Among 11 crystals that contain titanium, which one has a band gap of 5.1 eV to within 0.2 eV? We calculate the band gap with HSE06 in VASP 6.6.1, taking one candidate at a time. Before these calculations, the structures were relaxed with a different method, PBEsol. As a guide, the following table lists the known mean atomic mass of each candidate.

| candidate | mean atomic mass (u) |
|---|---|
| CaZrTiPbO6 (P4mm) | 48.2 |
| TiZnO3 (R3c) | 32.2 |
| TiNiGe (half-Heusler) | 59.7 |
| TiC2O6 (C2) | 18.7 |
| Ti2SiO6 (C222) | 24.4 |
| Ti4Zn3SnO12 (Im-3) | 34.9 |
| TiPbSeO2 (P4mm) | 73.2 |
| Hf3TiN4 (P4/mmm) | 79.9 |
| La2TiCoS6 (Fm-3m) | 57.7 |
| TiSn3Se2S6 (C2) | 62.9 |
| Ti3Pt3Si2Ge (P-62m) | 95.3 |

Among crystals that contain titanium, a higher mean atomic mass mostly goes with a smaller band gap, as earlier results show. This tells us which candidates to try first.

1. For Ti4Zn3SnO12, the first candidate, the calculation yields 2.3 eV.
2. Since the value is too low, we choose TiC2O6, which has a lower mean atomic mass of 18.7 u. The calculation yields 5.0 eV.

This crystal therefore meets the target of 5.1 eV within the tolerance, and the search ends after two runs.